Using VASP with PBE+D3(BJ), I looked for the biaxial strain in the (0001) plane at which the density of NbMoSe2S2 (P3m1) came to 6.057 g/cm³, allowing a deviation of 0.020 g/cm³. Runs were possible at -3.6, -2.4, -1.2 and 0 % and at no other settings.

My first run was at -3.6 %. It gave 6.293 g/cm³. Since stretching a crystal usually lowers its density and the current value was too high, the next run went to -2.4 %. That run gave 6.167 g/cm³. A straight line through the last two runs reached the target at about -1.4 %. The nearest available setting was -1.2 %, which gave 6.048 g/cm³. Since that was close enough to 6.057 g/cm³, no further runs were needed.